Matching a desired density across crystals of space group P6_3/mmc

Among 13 crystals of space group P6_3/mmc, we searched for one with a density of 12.1 g/cm³, within 0.3 g/cm³, calculating one candidate at a time with the unnamed code at the r2SCAN level. The following table lists the mean atomic mass, already known, for each of the candidates.

| candidate | mean atomic mass (u) |
|---|---|
| Ag | 108 |
| MgS | 28 |
| SnTe | 123 |
| BaTe | 132 |
| ZnS | 49 |
| BN | 12 |
| Cd | 112 |
| Zn | 65 |
| Hg | 201 |
| B2P | 18 |
| GaN | 42 |
| AlN | 20 |
| InAs | 95 |

For crystals of space group P6_3/mmc, earlier results indicate that the density is mostly higher where the mean atomic mass is higher. We use this to guide the choice. We began with InAs, whose density comes out as 5.7 g/cm³. As the result is too low, Hg was taken next because of its higher mean atomic mass, 201 u, and it gives 12.1 g/cm³. This matches the target of 12.1 g/cm³ within the tolerance, so this crystal is the one in question.